Problem: which of 11 crystals that contain bismuth has a minimum direct gap of 1.608 eV, to within 0.080 eV? We calculate the minimum direct gap with PBE in CP2K 2026.2, one candidate at a time. We did not relax the structures again, since they had already been relaxed with PBE+D3(BJ). For each candidate we already have the mean atomic mass, which is shown here.

| candidate | structure | mean atomic mass (u) |
|---|---|---|
| Ta2BiPS4O4 | Cm | 66 |
| Bi2Te2O | P4/nmm | 138 |
| NbBiC2 | R3m | 81 |
| Bi2TeSeO | R3m | 128 |
| LaBiS2O | P4/nmm | 86 |
| Bi2Se2O | P4/nmm | 118 |
| Bi3Sb3Te4Se2 | P3m1 | 138 |
| BiSb3Te4Se2 | Pm | 124 |
| TaBiF8 | Cmmm | 54 |
| YBiTe3 | R3m | 136 |
| Bi2S2O | P4/nmm | 100 |

In earlier work on crystals that contain bismuth, crystals with a higher mean atomic mass mostly had a smaller minimum direct gap. We rely on this trend, within crystals that contain bismuth, to pick the next candidate.

Our first candidate, Bi2Te2O, gives 0.731 eV.

As the value falls short of the target, the next candidate is chosen with a lower mean atomic mass. This is Bi2Se2O (118 u), which yields 0.754 eV.

The result is below target, so NbBiC2, with a lower mean atomic mass of 81 u, is next. It gives 0.891 eV.

With the value too low, the next choice is TaBiF8, which has a lower mean atomic mass of 54 u and gives 3.186 eV.

From the last two results, a linear estimate gives a mean atomic mass of about 73 u. Among the crystals not yet calculated, Ta2BiPS4O4 is closest with 66 u. Its result is 2.305 eV.

So the search finds nothing. Taken together, the results and the search rule say the mean atomic mass of the wanted crystal should lie between 66 u and 81 u. When we check the candidates still left, none lies in that range. For the record, the best result was 2.305 eV, for Ta2BiPS4O4.